Screening crystals of space group R3 by minimum optical phonon frequency

We set out to find which of 16 crystals of space group R3 has a minimum optical phonon frequency of 253.1 cm⁻¹, within 4.0 cm⁻¹, calculating the minimum optical phonon frequency with PET-OMat-S in UPET for one candidate at a time.

Previous calculations provide the volume per atom for all candidates, which are summarised in the table that follows.

```
candidate,volume per atom (Å³)
Fe3TeO6,11.8
FeNi2TeO6,11.0
Al2Ga3InN6,12.0
Mg2NbAlS6,20.5
FeRuSb2O6,13.3
GdGa3O6,11.2
Sc2FeBiO6,12.5
Al3GaS6,17.8
TiMn2SnO6,11.9
VAl3O6,9.3
AlGa5N6,11.6
Al4Co3Ni,12.2
CrFe3O6,10.5
Si3Ge3N8,10.7
NbVAg2O6,12.2
CrCo3Si4,11.3
```

Earlier results for crystals of space group R3 show that those with a larger volume per atom mostly have a lower minimum optical phonon frequency, and this was used to guide the choice of candidates.

A first calculation, for FeRuSb2O6, yielded a minimum optical phonon frequency of 79.7 cm⁻¹.

As that fell short of the target, VAl3O6 followed, a crystal with a smaller volume per atom (9.3 Å³), and it gave 254.1 cm⁻¹.

With this result the sought crystal had been found, and no further candidates were examined.